# Selecting a crystal from crystals of three elements by its effective hole mass

This search looks among 11 crystals of three elements for one whose effective hole mass equals 1.17 mₑ, within 0.04 mₑ. Candidates are calculated one after the other with PBEsol+D3 in SIESTA.

Previous calculations have determined the minimum direct gap of each candidate. These values are collected in the table below.

```
candidate  structure  minimum direct gap (eV)
ZnPbI4          P3m1                      2.2
MgCd2Se3        P3m1                      1.2
Ga3AlAs4       I-42m                      0.9
Cd3Te2S        I-4m2                      0.7
MgZnSe2          R3m                      1.8
SrMgSe2         R-3m                      2.4
BaSrO4          Cmmm                      2.4
MgCd2S3         P3m1                      1.7
LaAlS3          R-3c                      1.3
BaSrO4          I422                      2.5
GaAlP2          P3m1                      1.6
```

The choice of candidates is guided by earlier results for crystals of three elements: there, a larger minimum direct gap mostly comes with a larger effective hole mass.

1. For the first candidate, SrMgSe2, the calculation gives 0.34 mₑ.
2. Since the value is too low, a candidate with a larger minimum direct gap is chosen next. This is BaSrO4 (I422), whose minimum direct gap is 2.5 eV, and its result is 1.20 mₑ.

This value matches 1.17 mₑ within the tolerance, so this crystal is the one that was looked for.